# Finding the biaxial strain in the (110) plane that gives TiCu (P4/nmm) a prescribed density

Calculations with PBE in GPAW 26.7.0 are used to determine the biaxial strain in the (110) plane at which the density of TiCu (P4/nmm) equals 6.605 g/cm³, within 0.020 g/cm³. Calculations can be carried out at the following settings only: -3.6, -2.4, -1.2 and 0 %.

A first run is made at 0 %, and a value of 6.385 g/cm³ is obtained.

The next setting is fixed by the observation that stretching a crystal usually lowers its density. As the present value is too low, the run is made at -2.4 %. It gives 6.596 g/cm³.

Since this lies within the tolerance, no further run is needed.